The aim is to find the share of O replaced by S at which the lattice parameter b of Y2O3 (Pbcn) reaches 6.26 Å, to within 0.05 Å. This is answered with MACE-MPA-0 calculations in MACE. The set of permitted settings is limited to 0, 16.7, 50, 83.3 and 100 %, and any run must use one of these.

At 0 %, the starting point, the result is 5.81 Å.

The first run was made at one end of the range of settings, and its value came out too low. Only settings on one side of it therefore remain, so 16.7 % was run next, giving 6.02 Å.

On a linear estimate from the two most recent runs, the target lies near 36 %. A run at 50 %, the nearest available setting, gives 6.29 Å.

That lies within tolerance of the target of 6.26 Å, and the search stops after three runs.